### Setting the mean nearest-neighbour distance of SiSn (Cm) through the choice of share of Si replaced by Pb

Using SIESTA 5.4.2 with vdW-DF-C09, we change the share of Si replaced by Pb for SiSn (Cm) until its mean nearest-neighbour distance lies within 0.02 Å of 2.91 Å. No setting other than 0, 25, 50, 75 and 100 % can be run.

A first calculation at 50 % yields 2.70 Å. The value is too low, and with only one run the direction is open, so a second run is made at 0 %. Result: 2.53 Å. The last step went the wrong way, so the next run is on the other side, at 75 %: 2.79 Å. Right direction, too small a step. The next run is further on, at 100 %, and gives 2.91 Å. The result is close enough to 2.91 Å, and the search ends here.